At which pressure does the lattice parameter c of AlCoAg2 (P4/mmm) reach 3.928 Å, to within 0.003 Å? We answer this with PET-OMAD-S calculations in UPET. The set of possible settings is limited to 0, 2, 4 and 6 GPa.

Our first run is at 0 GPa. It yields 3.987 Å. The value so far is too high. Since pressure usually shortens the lattice parameters, the next run uses 2 GPa, which gives 3.967 Å. A straight line through the last two runs reaches the target at about 5.9 GPa. The nearest available setting is 6 GPa, which gives 3.930 Å. This meets the target of 3.928 Å within the tolerance, so no further runs are needed. In total the search took three runs.

Here is the full list of runs, kept in the order in which they were made.

```
pressure (GPa)  c (Å)
0               3.987
2               3.967
6               3.930
```